The aim is to set the pressure so that ScInSi2O7 (C2) reaches an effective hole mass of 2.091 mₑ, to within 0.009 mₑ. Calculations with optB88-vdW in VASP 6.6.1 are used for this. The calculations used structures already relaxed with a different method, PBEsol. Calculations can be run at 0, 3, 6 and 12 GPa, and at no other setting.

We start at 0 GPa. The result is 2.268 mₑ. The first setting was the outermost one available. Its value was too high. So the remaining choices all lie on one side. We try 3 GPa next and obtain 2.250 mₑ. Right direction, too small a step. The next run is at 6 GPa, further on, and gives 2.181 mₑ. A linear estimate from the last two points puts the target near 9.9 GPa. We run at 12 GPa, the closest setting on offer, and get 2.086 mₑ. The result of 2.086 mₑ at 12 GPa is within tolerance. That took four runs in all.